To find the pressure that gives KPb2PCl2 (P-6m2) a change in volume per atom of -5.53 % (within 0.50 %), I ran UPET with PET-MAD-S 1.6 at several settings. We can only run it at 2, 4, 6 and 8 GPa.

I began with a run at 4 GPa. It came out at -9.46 %. That was below the target, and one run can't show the direction. A second run at 6 GPa gave -12.85 %. A straight line through the last two runs reaches the target at about 1.7 GPa. The nearest available setting is 2 GPa. It gave -5.31 %. This lies within the tolerance of the target. The search took three runs.